Using SIESTA at the PBEsol level, I search for the shear strain between [001] and [100] that brings the minimum direct gap of NaNO2 (Imm2) to 2.505 eV, with a tolerance of 0.004 eV. For this question I was limited to 0, +1.5, +3 and +4.5 %.

The initial run at +1.5 % gives a value of 2.490 eV.

This is too low, and a single run does not show which direction to take, so I run a second calculation at 0 %. It gives 2.506 eV.

This matches the target of 2.505 eV within the tolerance, so I stopped the search after two runs.

I estimate by interpolation between the runs that 2.505 eV exactly is reached at about +0.09 %.